The aim is the biaxial strain in its plane that brings the maximum zone-centre phonon frequency without LO shift of NbSe2 (single layer) to 278.35 cm⁻¹ within 0.70 cm⁻¹. The calculations use PBE in VASP 6.6.1. Calculations are available only at 0, +0.5, +1 and +2 %.

We begin at 0 %, which gives 285.16 cm⁻¹. The first run sat at the edge of the available settings and exceeded the target. The search therefore moved inward to +1 %, where the result was 278.08 cm⁻¹. The result meets the target of 278.35 cm⁻¹ within the tolerance, ending the search after two runs.